# Pressure as a route to a target elastic constant C12 in NaN3 (R-3m)

Calculations with PBEsol in VASP serve to find the pressure that brings the elastic constant C12 of NaN3 (R-3m) to 19 GPa, to within 1 GPa. Calculations are available only at 0, 1.5, 3 and 6 GPa, so the answer must be chosen from these settings.

The first run, at 0 GPa, gives 13 GPa. The value from the first run, made at a limiting setting, falls below the target. The search therefore continues on the only side left, where 3 GPa gives 26 GPa.

A linear estimate places the target at about 1.4 GPa. At 1.5 GPa, the nearest available setting, the result is 19 GPa. The target of 19 GPa is thereby reached within the tolerance, after three runs in total.